# Screening crystals of space group C2/c for a target density

Calculations with r2SCAN in the unnamed code were run on one candidate at a time to find which of 17 crystals of space group C2/c had a density of 4.23 g/cm³, within 0.10 g/cm³. For each candidate, the mean atomic mass was known beforehand:

| candidate | mean atomic mass (u) |
|---|---|
| FeSO4F | 24.41 |
| Sr2MgPd2 | 82.48 |
| Mn5Ge2 | 59.99 |
| KSbS2 | 56.24 |
| Sn3TeSe2 | 106.95 |
| Mg3Al2N4 | 20.32 |
| YBiO4 | 60.31 |
| Sc2GeO5 | 30.32 |
| Ge3TeSe2 | 83.91 |
| Sc2GaN3 | 33.61 |
| LiNbO3 | 29.57 |
| CaZnSi2O6 | 25.76 |
| MgTeH2O5 | 25.99 |
| SiGe | 50.36 |
| Sc2AlN3 | 26.49 |
| Sc2InN3 | 41.13 |
| MgH2SO5 | 15.38 |

Among crystals of space group C2/c, a higher mean atomic mass had mostly gone with a higher density in earlier results, and the choice was guided by this. For the first candidate, Sc2GaN3, the calculated density was 5.17 g/cm³. Being too high, the value called for a crystal with a lower mean atomic mass. MgH2SO5, at 15.38 u, was chosen and gave 2.58 g/cm³. The last two results, joined by a straight line, suggested a mean atomic mass of about 26.99 u. The next run was therefore for Sc2AlN3, at 26.49 u, and gave 4.22 g/cm³. This crystal was accepted as the one sought, which ended the search.